**Tuning the mean nearest-neighbour distance of CdGeP2 (I-42d) by biaxial strain in the (110) plane**

The mean nearest-neighbour distance of CdGeP2 (I-42d) should come to 2.384 Å, within 0.002 Å. The biaxial strain in the (110) plane that achieves this is sought with MACE-MPA-0 in MACE 0.3.16. The available settings are -3, -2, -1 and 0 %, and nothing in between can be run.

The first run, at 0 %, gives 2.420 Å. The value so far is too high. Since stretching a crystal usually moves its atoms apart, the next setting is −2 %. It gives 2.395 Å. The last two results, joined by a straight line, point to about −2.9 %. At −3 %, the closest setting, the value is 2.385 Å. This lies within the tolerance. Done in three runs.